# Which strain along [001] under uniaxial stress yields the wanted minimum direct gap in Ba3SrNi4O8 (Imm2)

The goal is the strain along [001] under uniaxial stress at which Ba3SrNi4O8 (Imm2) has a minimum direct gap of 2.905 eV, to within 0.006 eV. Each run uses HSE06 in VASP. r2SCAN was used for the relaxation that preceded these calculations. Runs are possible only at -1, -0.5, 0, +0.5 and +1 %.

The first run, at 0 %, gives 2.939 eV. The value is too high. One run cannot tell the direction. We try -0.5 % next and get 2.970 eV. A straight line through the last two results points to +0.55 %. The nearest setting we can use is +0.5 %. It gives 2.907 eV. That is within the tolerance, so no further run is needed. Total: three runs.

The runs, in the order they were carried out, are collected here.

```
strain (%)	minimum direct gap (eV)
0	2.939
-0.5	2.970
0.5	2.907
```